## Screening crystals that contain beryllium for a target band gap

Worked exercise: from a list of 9 crystals that contain beryllium, identify one with a band gap of 2.24 eV, give or take 0.20 eV. The calculations use PBEsol+D3(BJ) in GPAW and are done one by one. The crystal structures had been relaxed beforehand with PBEsol.

The mean atomic mass of each candidate is already known and is given in the table below.

| candidate | structure | mean atomic mass (u) |
|---|---|---|
| BeO | P4_2/mnm | 13 |
| Zn3BeSe4 | P-43m | 65 |
| ZnBeS2 | P3m1 | 35 |
| BeSe | zinc blende | 44 |
| Be4SeS3 | P-43m | 26 |
| BeO | wurtzite | 13 |
| LiBeP | P4/nmm | 16 |
| BeAg2SnSe4 | I-42m | 82 |
| MgBeCd2Te4 | P3m1 | 96 |

Earlier results for crystals that contain beryllium show that those with a higher mean atomic mass mostly have a smaller band gap. We use this to guide the choice.

The first candidate is Be4SeS3, whose band gap comes out at 3.75 eV. Since the value is too high, we choose BeSe, with a higher mean atomic mass of 44 u, and obtain 3.69 eV. The result is above the target. The next candidate should have a higher mean atomic mass, and Zn3BeSe4, at 65 u, gives 1.88 eV. The search closes without a result. Both the rule used to choose candidates and the values computed so far point to a mean atomic mass in the interval from 44 u to 65 u, and no candidate left untested lies in it. Of the crystals examined, Zn3BeSe4 came closest, at 1.88 eV.